I searched for the strain along [100] under uniaxial stress that gives Zr2HfTiO8 (Pm) a band gap of 3.273 eV, accepting a deviation of 0.006 eV. All runs used PBEsol with GPAW. Calculations can only be run at the following settings: 0, +1.2, +2.4 and +3.6 %.

At 0 %, the calculation gives 3.337 eV. With the first run at the end of the available range giving a value that is too high, all remaining settings lie on one side of it. Of these, +2.4 % is tried next and gives 3.284 eV.

The direction was correct but the step too short, so I went on to +3.6 %, which gave 3.255 eV. This concludes the search without success. The results for +2.4 % and +3.6 % lie on either side of the target of 3.273 eV, and no setting exists between them, but both miss the tolerance. Closest is +2.4 %, which gives 3.284 eV. Linear interpolation puts the target at approximately +2.9 %.